We want the share of In replaced by Al at which Y2Sc3In3N8 (Pmm2) has a band gap of 0.93 eV, to within 0.03 eV. The runs use PBE in VASP 6.6.1. The available settings are 0, 33.3, 66.7 and 100 %. There are no runs at any other setting.

We start at 66.7 %. That gives 0.73 eV. Too low, and one run alone gives no direction. At 100 % the result is 0.54 eV.

A linear estimate from the last two runs gives about 32 %. The closest available setting is 33.3 %, and it gives 0.92 eV. This lies within the tolerance of the target, and the search is done.